We seek the biaxial strain in the (001) plane at which ZrHf6N7 (C2/m) has a volume per atom of 12.11 Å³. A deviation of 0.02 Å³ is accepted. The volume per atom is calculated with PBE, using VASP. The choice of setting is limited. A run can be made at 0, +0.8, +1.6 and +2.4 % only.

The search starts at 0 %, which gives 11.73 Å³. So far the result is too low. It is known that stretching a crystal usually gives it more volume. The search therefore moves to +1.6 %. The value there is 11.98 Å³. Drawing a straight line through the last two points, we expect the target near +2.43 %. The run at +2.4 %, the nearest setting, gives 12.11 Å³. This lies within the tolerance of the target, so the search ends.

All runs are collected in the following table. They appear in the order of calculation.

| strain (%) | volume per atom (Å³) |
|---|---|
| 0 | 11.73 |
| 1.6 | 11.98 |
| 2.4 | 12.11 |